The mean nearest-neighbour distance of HfSn3S8 (P-4m2) depends on the pressure. We seek the setting that gives 2.4628 Å, within 0.0010 Å, using calculations with r2SCAN+D3(BJ) in the unnamed plane-wave code. The search is restricted to the settings at which runs can be performed, namely 0, 1.5, 3, 4.5 and 6 GPa.

The calculation at 4.5 GPa, our starting point, gives 2.4490 Å. Because pressure usually brings the atoms closer together, a result that is too low tells us on which side of the current setting to look. The next run uses 3 GPa and yields 2.4557 Å. From a linear estimate based on the last two runs, the target should be reached at about 1.4 GPa. The run at 1.5 GPa, the nearest possible setting, gives 2.4622 Å. The result therefore meets the target within the tolerance. In total, three runs were needed.